**Finding a crystal with a given defect formation energy among zinc vacancies**

We look for a crystal among 10 zinc vacancies whose defect formation energy is 4.096 eV, to within 0.100 eV. Candidates are calculated one by one with PBE in Quantum ESPRESSO.

Earlier calculations provide the outward shift of the neighbours for all candidates. They are collected here.

| candidate | crystal structure | defect | mean outward shift of neighbours (Å) |
|---|---|---|---|
| Zn2SeS | P-4m2 | Zn vacancy, +3% biaxial strain in the (001) plane, cell of 31 atoms | -0.01 |
| ZnS | I-4m2 | Zn vacancy, −1.2% biaxial strain in the (001) plane, cell of 31 atoms | -0.05 |
| Zn2CdS3 | P3m1 | Zn vacancy (site 2 of 4), cell of 35 atoms | 0.03 |
| Zn3CdO4 | P3m1 | Zn vacancy (site 1 of 3), cell of 31 atoms | 0.20 |
| ZnBeO2 | I-42d | Zn vacancy, cell of 31 atoms | 0.18 |
| MgZn5O6 | P3m1 | Zn vacancy (site 3 of 5), cell of 35 atoms | 0.28 |
| Zn5Cd | P-6m2 | Zn vacancy (site 3 of 3), cell of 23 atoms | -0.07 |
| ZnTe | wurtzite | Zn vacancy, cell of 35 atoms | -0.15 |
| Zn4Te2SeS | Amm2 | Zn vacancy (next to 2 S and 2 Te), cell of 31 atoms | -0.04 |
| ZnCdTeSe | Cm | Zn vacancy, +2.25% biaxial strain in the (11-20) plane, cell of 31 atoms | -0.09 |

The choice is guided by what earlier results show for zinc vacancies: where the outward shift of the neighbours is larger, the defect formation energy is mostly higher as well.

The first candidate is the Zn vacancy in MgZn5O6, whose defect formation energy comes out at 5.355 eV.

The result lies above the target, so the search moves to a smaller outward shift of the neighbours. The Zn vacancy in Zn3CdO4, at 0.20 Å, gives 5.076 eV.

The value is too high, which points to a smaller outward shift of the neighbours. The next choice, the Zn vacancy in ZnBeO2 at 0.18 Å, yields 4.666 eV.

Since the result exceeds the target, the next choice is the Zn vacancy in Zn2CdS3, whose outward shift of the neighbours of 0.03 Å is smaller. It yields 4.151 eV.

This is the crystal we were looking for, and the search ends here.